### Finding the biaxial strain in the (001) plane that gives SmCo2Ge2 (I4/mmm) the volume per atom we want

The question here is simple: which biaxial strain in the (001) plane gives SmCo2Ge2 (I4/mmm) a volume per atom of 16.096 Å³, to within 0.020 Å³? We answer it step by step with MACE-MPA-0 calculations in MACE. Each calculation has to use one of the settings listed here: -2.4, -1.6, -0.8 and 0 %.

We begin at 0 %, which gives 16.330 Å³.

So far the value is too high. Since stretching a crystal usually gives it more volume, the next setting to try is −0.8 %, which gives 16.203 Å³.

The last two runs define a straight line, which crosses the target near −1.47 %. The closest setting on offer is −1.6 %. It gives 16.082 Å³.

That falls within the tolerance, and the search is complete.